Among 11 crystals of space group P3m1 that contain selenium, we look for one with a minimum direct gap of 0.4 eV, to within 0.1 eV. Candidates are calculated one after another with HSEsol in VASP. The geometries come from an earlier relaxation with PBE. The following table lists the mean atomic mass of the candidates, which is known beforehand.

```
candidate    mean atomic mass (u)
Zn2PbSeS2                      80
Pb4Te3Se                      161
CdHgTeSe                      130
Mg4Te3Se                       70
Mg2Zn2SeS3                     44
MgZn5Cd2Se8                    75
HgCdSe2                       118
Zn4Te3Se                       90
MgZn2SeS2                      50
GeSn2Te2Se                    107
Zn2Cd2SeS3                     66
```

In earlier results for crystals of space group P3m1 that contain selenium, the mean atomic mass and the minimum direct gap mostly move in opposite directions: a higher mean atomic mass, a smaller minimum direct gap. This trend guides the search among the candidates.

First candidate: Mg2Zn2SeS3, with 2.8 eV.

The last result is too high, so the next candidate has a higher mean atomic mass: CdHgTeSe, with 130 u. It gives 0.2 eV.

Fitting a straight line to the last two results gives a mean atomic mass of roughly 123 u. Of those left, HgCdSe2 (118 u) is nearest, and its value is 0.4 eV.

With 0.4 eV, HgCdSe2 fulfils the condition after three runs.